Finding the biaxial strain in the (001) plane at which TaSbO5 (P2/m) reaches a target mean nearest-neighbour distance

Problem: for TaSbO5 (P2/m), which biaxial strain in the (001) plane brings the mean nearest-neighbour distance to 1.9466 Å within 0.0020 Å? Each trial is a PBEsol calculation in VASP. The available settings are limited to -2.4, -1.2, 0, +1.2 and +2.4 %.

The first run, at +2.4 %, gives 1.9651 Å. Because stretching a crystal usually moves its atoms apart, a result that is too high calls for +1.2 % next. It gives 1.9562 Å. By a straight line through the last two runs, the target lies at about −0.1 %. Running 0 %, the closest available, yields 1.9479 Å. Close enough to 1.9466 Å, within the tolerance. Done.